Adjusting pressure to reach a target lattice parameter c for Pt6Si2Ge (P31m)

To identify the pressure giving a lattice parameter c of 3.4685 Å (tolerance 0.0040 Å) for Pt6Si2Ge (P31m), we performed PBEsol calculations in VASP at several settings. Runs are available at 0, 2, 4, 6 and 8 GPa and at no other settings.

The first run, at 0 GPa, gives 3.5166 Å.

The current value is too high. As pressure usually shortens the lattice parameters, the appropriate next setting is 2 GPa, and this yields 3.4923 Å.

A straight line through the last two runs reaches the target at about 4.0 GPa. The nearest available setting is 4 GPa, which gives 3.4694 Å.

As this falls within the tolerance, the search stops, having taken three runs in total.